For LaAlO3 (Imma), the shear strain between [100] and [010] is varied until the band gap reaches 3.83 eV, within 0.01 eV. Each value comes from LDA (VWN) in FLEUR. The crystal structures were relaxed beforehand with PBEsol. Only the settings 0, +1.12, +2.25 and +3.38 % are available for runs.

The search begins at 0 %, with a result of 3.74 eV.

+1.12 % is tried next and gives 3.83 eV. It was the only direction left, because the first run used an extreme setting and its value was too low.

The result lies within the tolerance, and the search ends after two runs.